Solution sheet: Debye temperature of crystals that contain selenium

The candidates are 10 crystals that contain selenium. The goal is a Debye temperature of 139.5 K, within 4.0 K. We calculate the Debye temperature of one candidate after another, with SevenNet-l3i5 in SevenNet.

The table below gives the volume per atom for each candidate. The values come from earlier calculations.

```
candidate	structure	volume per atom (Å³)
Hg5TeSe2S2	Imm2	30.35
Zn4TeSeS2	Cm	23.41
AlInSe3	R32	23.86
Ba2CuSe3	P-6	39.77
CsLuSeS	P2/m	30.08
Zn2Pb2Se3S	Pm	27.34
BaTiSe3	P3m1	27.54
Bi8TeSe3O8	C2/m	19.50
Ga2NiSe2S2	C2	22.30
Cd4PbSe5	C2/m	24.87
```

Among crystals that contain selenium, earlier results link volume per atom and Debye temperature. A larger volume per atom mostly means a lower Debye temperature. We pick candidates on that basis.

1. Cd4PbSe5 is calculated first. Its Debye temperature is 213.5 K.
2. This is too high, so we need a larger volume per atom. Hg5TeSe2S2 has 30.35 Å³. Its result is 140.2 K.

This is the crystal we were looking for.